For TiO2 (I4_1/amd), the band gap depends on the biaxial strain in the (001) plane. Runs with G0W0@PBEsol in VASP find the biaxial strain in the (001) plane that gives 4.025 eV, within 0.040 eV. The crystal structures were relaxed beforehand with PBEsol, a different method. Only the settings -3, -1.5, 0, +1.5 and +3 % can be computed.

The search starts at 0 %. The result is 3.678 eV. The value is too low. One run does not show the direction. A second run at +1.5 % gives 3.513 eV. From the last two runs, a straight line puts the target at about -3.2 %. At -3 %, the closest setting, the run gives 4.106 eV. Since the target lies between the results at -3 % and 0 %, the next run is at -1.5 %. It gives 3.892 eV. No setting meets the tolerance. The neighbouring settings -3 % and -1.5 % give results on either side of 4.025 eV. Neither is close enough. The closest is -3 %, with 4.106 eV. A straight line between the two results reaches 4.025 eV at about -2.4 %.